### Finding a crystal with a given volume per atom among crystals that contain lead

Here it is shown how one of 15 crystals that contain lead can be found with a volume per atom within 0.800 Å³ of 13.315 Å³. Each calculation is made with r2SCAN+rVV10 in VASP and covers a single candidate. For all candidates, the mean atomic mass is known in advance. It is given in the table below.

\begin{tabular}{lrr}
\hline
candidate & structure & mean atomic mass (u) \\
\hline
Si4Ge3Pb2C3 & P3m1 & 65.06 \\
ScPbPCl2 & P-6m2 & 70.81 \\
Ge2Pb3C & I-4m2 & 129.81 \\
Ag2PbAsI & P3m1 & 124.95 \\
Si4Ge5Pb2C & P3m1 & 75.16 \\
MgPbTeSe & P3m1 & 109.52 \\
SnPbO3 & cubic perovskite & 74.78 \\
SnPbTeSe & Pm & 133.12 \\
SnPbCl4 & R-3m & 77.95 \\
HgPbS2 & R3m & 117.98 \\
GePbC2 & R3m & 75.96 \\
PbS & P4/nmm & 119.63 \\
ZrTiPb2O6 & Fm-3m & 64.95 \\
PbTe & NiAs type & 167.40 \\
ZnPbSe2 & P-6m2 & 107.63 \\
\hline
\end{tabular}

Among crystals that contain lead, a higher mean atomic mass has mostly been found together with a larger volume per atom in earlier results. The search is guided by this rule.

A value of 36.236 Å³ is obtained for MgPbTeSe, the first candidate.

The result lies above the target. For this reason ZrTiPb2O6 is taken next, as its mean atomic mass is lower (64.95 u). A value of 13.062 Å³ is obtained.

With this crystal the target is reached, so no further candidates need to be calculated.